Which of 11 crystals of space group R3m has a minimum direct gap of 1.346 eV, within 0.090 eV? The minimum direct gap is calculated for one candidate at a time with TPSS in VASP. Structural relaxation preceded the calculations and was done with PBEsol.

The table lists the known mean atomic mass of every candidate.

| candidate | mean atomic mass (u) |
|---|---|
| InBSbP | 69.6 |
| GaAl3As4 | 56.3 |
| ScBiO3 | 60.4 |
| GeSe | 75.8 |
| AlGa2In2P5 | 55.1 |
| K2TaNbO6 | 44.8 |
| Si3Ge2C5 | 29.0 |
| Al5As2P3 | 37.8 |
| ScGaIn2N4 | 50.0 |
| MgZnO2 | 30.4 |
| GaAlAs2 | 61.6 |

Among crystals of space group R3m, a higher mean atomic mass has mostly gone with a smaller minimum direct gap in earlier results. The choice of candidates follows this rule.

For GaAlAs2, the first candidate, the minimum direct gap comes out as 0.983 eV. Since the value is too low, GaAl3As4 follows, with its lower mean atomic mass of 56.3 u. The result is 1.381 eV. This crystal meets the criterion, and the search concludes after two runs.